### A search over crystals of space group P4/mmm for a chosen value of net spin moment per atom

Among 10 crystals of space group P4/mmm, we look for one with a net spin moment per atom of 1.247 μB, within 0.060 μB. The net spin moment per atom is calculated with PBE in VASP 6.6.1 for one candidate after another. Earlier calculations give the following values of mean nearest-neighbour distance for the candidates.

| candidate | mean nearest-neighbour distance (Å) |
|---|---|
| Sr2HfMnO6 | 2.1126 |
| Sr2ZrVO6 | 2.1409 |
| Fe2NiRu | 2.5058 |
| TiCrN2 | 2.0906 |
| Gd2Al4Ga4Co | 2.7554 |
| Co7Cu | 2.4715 |
| Mn5Co3Pt2 | 2.5435 |
| MnInNi2 | 2.5874 |
| SrCoCO2 | 2.0705 |
| PrAlSO2 | 2.1778 |

We let earlier results for crystals of space group P4/mmm guide the choice. In those, a larger mean nearest-neighbour distance mostly came with a larger net spin moment per atom.

Starting with MnInNi2, we obtain 1.034 μB. Since we are below the target, we choose a crystal with a larger mean nearest-neighbour distance. Gd2Al4Ga4Co, at 2.7554 Å, gives 1.250 μB. The search is finished, since this crystal comes close enough to 1.247 μB. It took two runs.